For Cu2WS4 (P-42m), the number of layers is varied until the band gap reaches 1.592 eV within 0.009 eV, with each run calculated by r2SCAN+D3(BJ) in the unnamed plane-wave code. At settings other than 1, 2, 3 and 4 layers, no runs could be done.

The first run, at 2 layers, gives 1.706 eV. Because the value is too high and one run gives no direction, a second calculation is done at 3 layers. The result is 1.631 eV. This moved toward the target without reaching it, so we go further to 4 layers, which gives 1.592 eV. This is within the tolerance, so the search ended after three runs.